# Search over the strain along [0001] under uniaxial stress for a target volume per atom of SiC (R3m)

For SiC (R3m), the strain along [0001] under uniaxial stress was varied to bring the volume per atom to 10.49 Å³, within 0.02 Å³. Each run was a PBEsol calculation in the unnamed code. The only settings at which runs could be carried out were -2, -1, 0, +1 and +2 %.

I started at 0 %, which gave 10.33 Å³. At this point the value was too low. From physics, stretching a crystal usually gives it more volume. Following this, +1 % was run next and gave 10.42 Å³. From a straight line through the two most recent runs, the target lay at about +1.8 %. The next run was made at +2 %, the nearest available setting, and gave 10.50 Å³. The result was within the tolerance, and the search ended here after three runs.